At which biaxial strain in the (010) plane does the strain normal to the plane of TiSi (Cmmm) come to 1.55 %, within a tolerance of 0.20 %? Calculations with optB86b-vdW, carried out in VASP, are used to answer this. Runs were possible at -1, -0.5, +0.5 and +1 % only, and the discussion below is confined to these settings.

At +1 %, the initial calculation yields a value of -1.44 %. At -0.5 %, the calculation gives 0.83 %. This setting was selected because the preceding value was too low and because a crystal that is stretched in a plane usually gets thinner across it. From the last two runs, a linear estimate gives about -0.98 %. Of the available settings, -1 % lies closest, and it yields 1.66 %. The result agrees with the target of 1.55 % to within the tolerance, so no further runs are required.